This section seeks the share of Br replaced by I at which CsRbBrCl (P4mm) attains a lattice parameter a of 4.0722 Å, to within 0.0070 Å, using PBEsol as implemented in ABINIT 10.8.3. Calculations are available only at 0, 33.3, 66.7 and 100 %, so the answer can be given only in terms of these settings.

Starting at 100 %, the first run returns 4.2122 Å. The opening run used a setting at the limit of the range, and its value turned out to be too high. This left only one side of the range open, so the search moved on to 66.7 %, where the value was 4.1715 Å.

The direction was right but the step was too small, so the search moves on to 33.3 %, where the result is 4.1245 Å. Since the step moved towards the target but did not reach it, the next run goes further in the same direction, to 0 %, and returns 4.0751 Å. No further calculation is required, as this result already lies within the tolerance.

For reference, the table that follows lists every run discussed so far, arranged in the sequence in which it was performed.

```
share replaced (%),a (Å)
100,4.2122
66.7,4.1715
33.3,4.1245
0,4.0751
```